Using MACE-MPA-0 in MACE 0.3.16, we searched for the pressure at which the volume per atom of Hf2Ag (I4/mmm) equalled 20.286 Å³ within 0.050 Å³. The available settings were 0, 1.5, 3 and 6 GPa, and no calculations were made between or beyond them.

We began at 0 GPa and obtained 20.573 Å³. Given a value that was too high, and given that pressure lowers the volume per atom, the search moved to 3 GPa. The calculation returned 20.071 Å³. The linear estimate from the last two runs was about 1.7 GPa. The closest setting available was 1.5 GPa, and it gave 20.309 Å³. The value was within the tolerance of the target, which ended the search.